Among 15 crystals of space group Im-3m, the aim was to find one with a formation energy of −2.09 eV/atom within 0.10 eV/atom. The formation energy was calculated for one candidate at a time with PBE in VASP.

Values of the mean nearest-neighbour distance from earlier calculations are given for all candidates in the table that follows.

| candidate | mean nearest-neighbour distance (Å) |
|---|---|
| Al4Ni3Rh | 2.5368 |
| MgSc3Ag4 | 2.9607 |
| Ti4Co7Ge6 | 2.4662 |
| Zn4CuRe3 | 2.6273 |
| La3YAl4O12 | 2.0492 |
| NbAg7 | 2.8602 |
| FeAu7 | 2.8301 |
| Ti12AlIn3N4 | 2.2634 |
| Li3MgAg4 | 2.7943 |
| Zn4Fe3Cu | 2.5598 |
| Ga3Ir4Si | 2.6371 |
| ReW3O12 | 1.9034 |
| Al4NiCu3 | 2.5629 |
| Ba4Sn3PbO12 | 2.2692 |
| Ag5W3 | 2.8026 |

Earlier results for crystals of space group Im-3m had shown a tendency for those with a larger mean nearest-neighbour distance to have a higher formation energy as well, and the search made use of this. A first calculation for Ga3Ir4Si yielded a formation energy of −0.34 eV/atom. As the last result was too high, the search moved to a smaller mean nearest-neighbour distance and took La3YAl4O12 (2.0492 Å), giving −3.28 eV/atom. The straight line through the previous two results reached the target at a mean nearest-neighbour distance of about 2.2872 Å. Among those left, Ba4Sn3PbO12 was nearest, at 2.2692 Å, and its result was −2.04 eV/atom. This crystal met the requirement, and the search ended after three runs.